Finding which of the 9 crystals that contain nitrogen has a formation energy of −1.43 eV/atom, within 0.08 eV/atom, meant calculating the candidates one after the other, which I did with PBEsol in VASP 6.6.1.

For each candidate, the volume per atom is known from earlier calculations. Here they are:

| candidate | volume per atom (Å³) |
|---|---|
| Ta8CN7 (Pm) | 12.803 |
| Li2Cd2AsN (R3m) | 16.253 |
| Ti6CN5 (C2/m) | 9.402 |
| ZrCrN2 (P4/mmm) | 10.541 |
| TaWCN (P-6) | 11.175 |
| Cu2NCl (P-6m2) | 15.441 |
| Hf3Si3N8 (P-6) | 13.373 |
| Cu3AgN (Pm-3m) | 11.744 |
| Sc3NbN4 (Pm-3m) | 10.826 |

Since earlier results for crystals that contain nitrogen show that a larger volume per atom mostly comes with a higher formation energy, I let this guide the choice.

1. For Sc3NbN4, the first one I calculated, the result was −1.95 eV/atom.
2. The value fell short, so I went on to Cu3AgN, whose volume per atom of 11.744 Å³ is larger. It came out at 0.19 eV/atom.
3. A straight line through the last two results puts the target at a volume per atom of about 11.049 Å³. Of the crystals left, TaWCN comes nearest, at 11.175 Å³, and it gave −0.52 eV/atom.

We have now finished three runs without finding a suitable crystal. Taken together, the search rule and the results suggest a volume per atom somewhere between 10.826 Å³ and 11.175 Å³, with −1.43 eV/atom as the value we were after, but there is no candidate left to try in that range. For reference, the closest value came from Sc3NbN4, which gave −1.95 eV/atom.